This search concerns TiSi3O8 (R3m). We want the strain along [1-100] under uniaxial stress at which its minimum direct gap is 4.206 eV, within 0.008 eV. All runs use PBE in SIESTA. We did not relax the structures with the same method. The relaxation was done before, with PBEsol. Pick the setting from this list: -4.5, -3, -1.5 and 0 %. Other values cannot be run.

We start at 0 %. The result is 4.367 eV. The result of the first run, at an end setting, is too high. This leaves settings on one side only. So -3 % is the next choice. It gives 4.277 eV. From the last two runs, a straight line points to about -5.4 %. We use -4.5 %, the nearest available setting. The result is 4.205 eV. With 4.205 eV at -4.5 %, the target is met. In total we made three runs.